The question now is at which strain along [001] under uniaxial stress the density of ZrTiMo2Si4 (Pmm2) reaches 5.866 g/cm³, to within 0.005 g/cm³. I answer it with r2SCAN calculations in GPAW 26.7.0. Runs are possible at -2, -1, 0, +1 and +2 %, and at no other settings.

Starting at 0 %, I find 5.830 g/cm³.
Since the value is too low and stretching a crystal usually lowers its density, I shift to −1 %. The result there is 5.856 g/cm³.
Right direction, too small a step. Moving on to −2 %, I find 5.883 g/cm³.
The search stops here without success. The results for −2 % and −1 % enclose 5.866 g/cm³, but both fall outside the tolerance. Of the two, −1 % comes closest with 5.856 g/cm³. A linear estimate between them gives about −1.4 %.